Question for this entry: which of the 11 crystals that contain sulfur reaches a minimum direct gap of 2.72 eV (within 0.10 eV)? Each candidate gets its own PW91 calculation in Quantum ESPRESSO.

I list the known mean atomic mass of every candidate here:

| candidate | mean atomic mass (u) |
|---|---|
| CsLuS2 (P6_3/mmc) | 93 |
| AgGaS2 (R3m) | 60 |
| Cd2SeS (P3m1) | 84 |
| Mg2SeS (P3m1) | 40 |
| CdS (zinc blende) | 72 |
| Zn3SeS2 (P3m1) | 57 |
| PtS (P4_2/mmc) | 114 |
| Cd2Pb2SeS3 (P3m1) | 102 |
| MgS (rock salt) | 28 |
| Mg2TeS (P3m1) | 52 |
| PbS (rock salt) | 120 |

From what I have seen before for crystals that contain sulfur, the minimum direct gap tends to fall as the mean atomic mass rises. I pick candidates on that basis. First run: PtS, with a minimum direct gap of 0.40 eV. That is too low, so next is a crystal with a lower mean atomic mass: Mg2TeS, at 52 u. It gives 1.49 eV. That falls short, so I went to a lower mean atomic mass with MgS (28 u): 3.60 eV. Linear estimate: mean atomic mass about 38 u. Nearest remaining: Mg2SeS, 40 u. Result: 2.75 eV. This is within tolerance, so the search ends here after four runs.